We look for the share of Lu replaced by Sc that brings the density of states near the Fermi level of LuMg (CsCl type) to 1.013 states/eV per atom, with a tolerance of 0.007 states/eV per atom, using LDA calculations in GPAW 26.7.0. The set of available settings is limited to 0, 33.3, 66.7 and 100 %.

At 0 %, the first calculation gives 0.966 states/eV per atom.

At the extreme setting the value is too low. With no setting further out to try, the search has to continue on the opposite side, and 66.7 % is the next candidate. Its result is 1.064 states/eV per atom.

A linear estimate from the last two runs puts the target at about 32 %. The nearest setting we can use is 33.3 %, giving 1.015 states/eV per atom.

That is within the tolerance, so the search finishes after three runs.

All of the runs mentioned in this section are set out in the table below, in order of when they were carried out.

```
share replaced (%)  DOS within 0.4 eV of the Fermi level (states/eV per atom)
0                                                                       0.966
66.7                                                                    1.064
33.3                                                                    1.015
```